# Setting the minimum direct gap of Zn6WTeN8 (Pm) by adjusting the strain along [001] under uniaxial stress

The aim of this search is to find the strain along [001] under uniaxial stress at which the minimum direct gap of Zn6WTeN8 (Pm) reaches 1.297 eV, within 0.009 eV. The question is answered with PBE calculations in CP2K. The calculations are possible at the settings -2.4, -1.2, 0, +1.2 and +2.4 % and at no others.

At 0 %, the first run gives a value of 1.254 eV. With the value below the target and only one run available, it is not clear in which direction to proceed, so the setting is tried at +1.2 % as well. This gives 1.200 eV. The last two runs define a straight line that crosses the target at about -1.0 %. Of the available settings, -1.2 % is closest, and it yields 1.295 eV. This is close enough to the target to end the search, which took three runs in total.

Each of the runs mentioned above is listed in the table that follows, in the order of calculation.

| strain (%) | minimum direct gap (eV) |
|---|---|
| 0 | 1.254 |
| 1.2 | 1.200 |
| -1.2 | 1.295 |